For Sc3InN4 (R-3m), we look for the pressure that gives a lattice parameter c of 30.4251 Å within 0.0400 Å, using PBEsol calculations in VASP. Runs are possible only at 0, 5, 10, 15 and 20 GPa, and the search therefore stays within this set.

At 0 GPa, the first calculation yields 31.0945 Å. So far the value is too high. We know that pressure usually shortens the lattice parameters. The next run therefore uses 5 GPa and returns 30.8449 Å.

A straight line through the two latest runs points to about 13.4 GPa. The closest available setting, 15 GPa, returns 30.4062 Å. This is close enough to the target of 30.4251 Å, and the protocol ends after three runs.